**Searching crystals of space group Cm for a given minimum direct gap**

The task is to find, among 11 crystals of space group Cm, one whose minimum direct gap is 0.406 eV within 0.030 eV. The minimum direct gap comes from PBE+D3 calculations in GPAW, run for one candidate at a time. The crystal structures were relaxed with PBE+D3(BJ) beforehand, and these calculations use those geometries.

Here is the mean atomic mass for all candidates, which was known beforehand.

| candidate | mean atomic mass (u) |
|---|---|
| Ga3InSe4 | 79.98 |
| Al2GaInSe6 | 71.23 |
| SnSeS | 76.58 |
| BiSbTe2Se | 132.98 |
| In6Se5S | 92.99 |
| Ga2SbBr | 85.28 |
| In2SbBr | 107.83 |
| BeSnS2 | 47.96 |
| Sn2SeS3 | 68.76 |
| Ga6Se5S | 70.44 |
| Al2SbBr | 63.91 |

For crystals of space group Cm, earlier results link a higher mean atomic mass to a smaller minimum direct gap in most cases. This is used to pick the next candidate.

I started with Al2SbBr and got a minimum direct gap of 0.527 eV.

To bring the value down, the next candidate has a higher mean atomic mass: Sn2SeS3 (68.76 u). The result is 1.196 eV.

Against the rule of thumb, Sn2SeS3 took the value further from the target. Clearly the mean atomic mass does not decide everything, and the search continues. To bring the value down, the next candidate has a higher mean atomic mass: In6Se5S (92.99 u). The result is 0.386 eV.

That is within the tolerance, so this crystal is the one being looked for.